Aim of these runs: find the biaxial strain in the (001) plane at which the maximum atomic spin moment of Mn2SiGe (P2_1) comes to 1.093 μB within 0.004 μB. Method: PBEsol, program: VASP 6.6.1. The settings available to me are -1.6, -0.8, 0, +0.8 and +1.6 %, and no others.

The first setting I try is -0.8 %. Result: 1.082 μB. Too low. With a single run I cannot tell the direction, so I make a second run at +0.8 %, which gives 1.119 μB. A straight line through the last two runs reaches the target at about -0.32 %. The nearest available setting is 0 %, which gives 1.102 μB. Search finished with no setting inside the tolerance. -0.8 % and 0 % sit next to each other and their results enclose 1.093 μB. The better of the two is 0 %, giving 1.102 μB. A straight line through both results crosses 1.093 μB at about -0.36 %.